### The shear modulus of crystals of three elements and the search for a set value

Which of 16 crystals of three elements has a shear modulus of 49.26 GPa, within 4.00 GPa? We calculate the shear modulus with PET-OMat-S in UPET, one candidate at a time. From earlier calculations, the volume per atom of each candidate is known:

<table>
<tr><th>candidate</th><th>volume per atom (Å³)</th></tr>
<tr><td>MnPtF6 (R-3)</td><td>14.41</td></tr>
<tr><td>Ga2BiAs (P3m1)</td><td>28.69</td></tr>
<tr><td>PdPtSn8 (C222)</td><td>24.89</td></tr>
<tr><td>In2AgSn (P4/mmm)</td><td>24.85</td></tr>
<tr><td>Co3PdGe4 (Pm)</td><td>14.10</td></tr>
<tr><td>ZnPd4Pb (P-6m2)</td><td>16.79</td></tr>
<tr><td>MoTe2O9 (P4/mmm)</td><td>13.95</td></tr>
<tr><td>MnNiPd2 (Pmm2)</td><td>13.93</td></tr>
<tr><td>TaNbW2 (Cmm2)</td><td>17.13</td></tr>
<tr><td>LiTaO3 (R3c)</td><td>10.83</td></tr>
<tr><td>Al3NiAg (P3m1)</td><td>15.68</td></tr>
<tr><td>In3B2As5 (R3m)</td><td>22.98</td></tr>
<tr><td>Al4NiAu (Cccm)</td><td>15.79</td></tr>
<tr><td>Hg5Te2S3 (I-4m2)</td><td>30.71</td></tr>
<tr><td>Si3Ge5Pb2 (Cm)</td><td>25.92</td></tr>
<tr><td>MgCoO2 (R-3m)</td><td>9.68</td></tr>
</table>

For crystals of three elements, a larger volume per atom mostly means a lower shear modulus. We use this to choose the next candidate. The first candidate is ZnPd4Pb. Its shear modulus comes out at 21.26 GPa. Too low. We move to a smaller volume per atom and pick MgCoO2, whose volume per atom is 9.68 Å³. This gives 102.40 GPa. From a straight line through the two most recent points, a volume per atom of about 14.34 Å³ is expected to meet the target. Among those left, MnPtF6 (14.41 Å³) is nearest, and its result is 19.05 GPa. A straight line through the last two results reaches the target at a volume per atom near 12.70 Å³. The closest candidate still left is MnNiPd2 (13.93 Å³), which gives 51.80 GPa. So the search ends with this crystal, close enough to 49.26 GPa.